Calculations with MACE-MPA-0 in MACE 0.3.16 are used to find, among 12 crystals of space group Fm-3m, one whose maximum zone-centre phonon frequency without LO shift is 234.1 cm⁻¹ within 30.0 cm⁻¹. Candidates are taken one at a time.

Previous calculations give the volume per atom for each of the candidates. These values are set out in the table that follows.

```
candidate  volume per atom (Å³)
Ca2AlSbO6                 11.64
Sr2OsGeO6                 12.23
AlRu3                     13.92
FeAu7                     17.60
Li6HgCl8                  19.30
Ba2NbBiO6                 16.60
SrCaNb2O6                 13.37
GaPt7                     15.46
NaTlCl3                   34.51
HfRuPb2O6                 13.56
K2NbRuO6                  12.79
Cs2SnI6                   48.21
```

Previous work on crystals of space group Fm-3m shows that a larger volume per atom usually goes with a lower maximum zone-centre phonon frequency without LO shift. Within crystals of space group Fm-3m, this serves as a guide when choosing which candidate to calculate.

First, Ba2NbBiO6 is calculated, giving a maximum zone-centre phonon frequency without LO shift of 743.2 cm⁻¹. The value is too high. A crystal with a larger volume per atom is taken next, NaTlCl3 (34.51 Å³), and gives 235.2 cm⁻¹. The crystal sought has therefore been found, after two runs.